# Finding the share of Bi replaced by In that gives AuBi (NiAs type) the wanted density

At what share of Bi replaced by In does the density of AuBi (NiAs type) come to 12.8 g/cm³, within 0.1 g/cm³? This is settled by calculations with UPET 0.3.1 using PET-OMat-S. Calculations are available only at 0, 16.7, 50, 83.3 and 100 %, so the answer has to be drawn from these settings.

The first run, at 50 %, gives 12.0 g/cm³. Being too low, the value calls for a second run to find the direction, and at 0 % this yields 12.8 g/cm³. This value is within the tolerance of the target, so no further runs were needed, and the search was complete after two runs.